**Search over pressure for the maximum zone-centre phonon frequency without LO shift of SiO2 (rutile)**

Target: maximum zone-centre phonon frequency without LO shift of SiO2 (rutile) at 925.3 cm⁻¹ ± 3.0 cm⁻¹. Variable: pressure. Method PBE, program VASP. Runs are available only at 0, 3, 6, 9 and 12 GPa.

The first calculation, at 0 GPa, gives 905.3 cm⁻¹.

Result of the first run is below the target. That run already sat at the limit of the range, so the search can only move one way. 6 GPa gives 931.5 cm⁻¹.

Target lies between the results at 0 GPa and 6 GPa. Next run at 3 GPa: 918.8 cm⁻¹.

Neither 3 GPa nor 6 GPa gives a value within tolerance, although the target of 925.3 cm⁻¹ lies between the two results and no setting exists between them. 6 GPa is nearer, at 931.5 cm⁻¹. Interpolated setting for the target: about 4.5 GPa.